Target: a transverse strain of -0.18 % for Al2GaInO6 (R3), within 0.04 %. The strain along [0001] under uniaxial stress is varied. Runs use PBEsol in Quantum ESPRESSO. Runs are available only at -2, -1, +1 and +2 %.

The search starts at -1 %. The result is 0.22 %.
The value is too high, and a crystal that is stretched in one direction usually shrinks across it. So +1 % comes next. It gives -0.21 %.
That is close enough to -0.18 %. Search done after two runs.